Goal: find which of 10 crystals of four elements has an effective electron mass of 0.359 mₑ, within 0.020 mₑ. The effective electron mass is calculated for one candidate at a time with TASK in GPAW 26.7.0. Before these runs, all structures were relaxed using PBEsol.

Each candidate and its minimum direct gap, computed earlier:

```
candidate   structure  minimum direct gap (eV)
Sr2ZrHfO6      P4/mmm                    5.021
In3CuP2Te2      P-4m2                    0.770
AlGaCu2O4        Pnnm                    2.280
Zn4Te2SeS        Amm2                    2.255
MgHg2Te2S        Imm2                    0.858
Zn2Cd2SeS3       P3m1                    2.732
KLiHgTe2        I-4m2                    1.515
CdHg2Te2S        Imm2                    0.481
ZrHfPb2O6        P4mm                    3.839
KLiZnTe2        I-4m2                    3.083
```

Guide for the choice: in earlier results for crystals of four elements, minimum direct gap and effective electron mass mostly rise together, a larger minimum direct gap with a larger effective electron mass.

First candidate: Sr2ZrHfO6, with an effective electron mass of 0.546 mₑ. Since the value is too high, KLiZnTe2 is tried next for its smaller minimum direct gap of 3.083 eV. It gives 0.272 mₑ. A linear estimate from the last two results points to a minimum direct gap near 3.698 eV. The closest remaining candidate is ZrHfPb2O6, at 3.839 eV, which gives 0.348 mₑ. Close enough to 0.359 mₑ, so this crystal is the one looked for.